### The mean nearest-neighbour distance of Ga2Tl2Se3S (P3m1) as a function of pressure

For Ga2Tl2Se3S (P3m1), we seek the pressure giving a mean nearest-neighbour distance of 2.535 Å, with a tolerance of 0.001 Å, from LDA calculations carried out in CP2K. Calculations are available only at 0, 0.5, 1 and 1.5 GPa.

At 1 GPa, the first calculation yields 2.532 Å.

The value so far is too low. Since pressure usually brings the atoms closer together, the next run used 0.5 GPa, which gave 2.537 Å.

The search ends unsuccessfully: 0.5 GPa and 1 GPa are neighbours whose results enclose 2.535 Å, yet both miss the tolerance. Interpolating linearly gives about 0.70 GPa. Of the two, 0.5 GPa is closer, at 2.537 Å.